The question to be answered is which of 11 crystals that contain gallium has a band gap of 5.164 eV, within 0.200 eV. The band gap is calculated for one candidate at a time with vdW-DF-C09 in SIESTA 5.4.2. The calculations were performed on structures previously relaxed with PBEsol. Below, each candidate is listed together with its known mean atomic mass.

| candidate | mean atomic mass (u) |
|---|---|
| Sr2TaGaN4 (P4mm) | 60.2 |
| GaIn2As3 (Cmcm) | 87.4 |
| Sr2TaGaO6 (I4/m) | 52.2 |
| Ga3SbP2 (P3m1) | 65.5 |
| AlGa2SbAs2 (Pmn2_1) | 73.0 |
| Y2Sc2AlGaN6 (C2) | 37.4 |
| Y2Ga3Sb5 (Imm2) | 99.6 |
| MnGaNi2 (I4/mmm) | 60.5 |
| TaGaPb2N4 (P4mm) | 90.1 |
| Ga5In3P8 (Pm) | 58.8 |
| Li3Al2GaO6 (C2/m) | 20.0 |

Earlier results for crystals that contain gallium show a tendency for a higher mean atomic mass to go with a smaller band gap, and this tendency guides the search.

1. The first candidate is AlGa2SbAs2, and its band gap is found to be 0.564 eV.
2. As the result is too low, Li3Al2GaO6 is taken next, its mean atomic mass of 20.0 u being lower. The calculation gives 5.184 eV.

The search is concluded here, as this crystal gives the required value.